**Searching point defects in crystals that contain tantalum for a target defect formation energy**

We search 16 point defects in crystals that contain tantalum for a defect formation energy of 3.025 eV, with a tolerance of 0.200 eV, calculating one candidate at a time with LDA in the unnamed code.

The table below lists the outward shift of the neighbours of every candidate, taken from earlier calculations.

```
candidate   crystal structure                                                                           defect  mean outward shift of neighbours (Å)
HfTa2C3                  Immm                                                     Ta vacancy, cell of 29 atoms                                  0.09
Hf3TaNb2N6               P3m1                                       Hf vacancy (site 3 of 3), cell of 47 atoms                                  0.06
K2TaNbO6               P4/mmm                                       O vacancy (next to 2 Nb), cell of 29 atoms                                  0.17
TiTaNbC3                   Cm  Ta-on-Ti antisite, +0.75% biaxial strain in the (10-10) plane, cell of 24 atoms                                  0.02
Ta3NbO10                   Pm                                       O vacancy (site 3 of 10), cell of 27 atoms                                  0.01
TaNbN2                   Imm2                                                     Ta vacancy, cell of 31 atoms                                  0.12
TaRe                     Cmmm                                                     Re vacancy, cell of 31 atoms                                 -0.01
TaNbC2                  P-6m2                              C vacancy (next to 2 Nb and 3 Ta), cell of 47 atoms                                 -0.02
TaNbRu6                  C2/m                       Ru vacancy (next to 1 Nb, 8 Ru and 3 Ta), cell of 31 atoms                                 -0.02
BaTaNb2O6                Amm2                              O vacancy (next to 2 Nb and 2 Ta), cell of 29 atoms                                  0.02
Ta2W2CN3                 Cmm2                                               W-on-Ta antisite, cell of 32 atoms                                 -0.01
Ta2NbN3                   R32                                                      N vacancy, cell of 23 atoms                                  0.01
TaC                   WC type                                                     Ta vacancy, cell of 35 atoms                                  0.17
TiTaAl2                  C2/m                       Ti vacancy (next to 8 Al, 2 Ta and 2 Ti), cell of 35 atoms                                 -0.02
Ta2Nb4C3                   Cm                                       Nb vacancy (site 4 of 4), cell of 26 atoms                                  0.09
Ta4GeC3                 P-43m                                                     Ge vacancy, cell of 63 atoms                                 -0.15
```

For point defects in crystals that contain tantalum, previous calculations suggest that the outward shift of the neighbours and the defect formation energy tend to rise together. We choose the next candidate on that basis. First, the N vacancy in Ta2NbN3 is calculated, giving a defect formation energy of 5.377 eV. The value lies above the target, and the next choice is therefore the Ge vacancy in Ta4GeC3, with a smaller outward shift of the neighbours of -0.15 Å. Its result is 1.834 eV. This is too low, so the next candidate should have a larger outward shift of the neighbours: the C vacancy in TaNbC2, with -0.02 Å. It gives 1.349 eV. The result for the C vacancy in TaNbC2 moved away from the target, against the rule of thumb, so the outward shift of the neighbours is not all that matters. The search continues. To bring the value up, we pick a crystal with a larger outward shift of the neighbours: the Re vacancy in TaRe, at -0.01 Å. This gives 3.165 eV. That is within the tolerance, so the search ends here after four runs.